# Tuning the volume per atom of BeTe (zinc blende) by share of Te replaced by Se

At which share of Te replaced by Se does the volume per atom of BeTe (zinc blende) reach 22.589 Å³, within 0.300 Å³? This was determined by PET-MAD-S 1.6 calculations in UPET 0.3.1. Calculations are available only at 0, 25, 50, 75 and 100 %.

Starting at 50 %, the calculation returns 19.836 Å³. This is below the target. Since a single run does not show which direction to take, a second run is made at 75 %, giving 18.517 Å³. Reversing direction to 25 % gives 21.219 Å³, as the previous step had led away from the target. The last step went in the right direction but not far enough, so the next run is at 0 %, which gives 22.657 Å³. The result is within the tolerance, so no further runs are needed. The search required four runs in total.